To find where the density of In2O3 (Pbcn) comes to 5.981 g/cm³, within 0.200 g/cm³, we vary the share of In replaced by Sc and calculate each setting with MACE-MPA-0 in MACE. Each candidate setting must come from this list: 0, 25, 50, 75 and 100 %.

At 0 %, the calculation returns 7.198 g/cm³.

The search starts at an extreme setting, and the value there is too high. That leaves only one direction to go. Setting 50 % comes next and yields 5.660 g/cm³.

The target sits somewhere between 0 % and 50 %. A run at 25 % returns 6.448 g/cm³.

No setting meets the target. The neighbours 25 % and 50 % bracket 5.981 g/cm³, but both miss it by more than the tolerance allows. Of the two, 50 % comes closest with 5.660 g/cm³, and a straight line between them crosses the target near 40 %.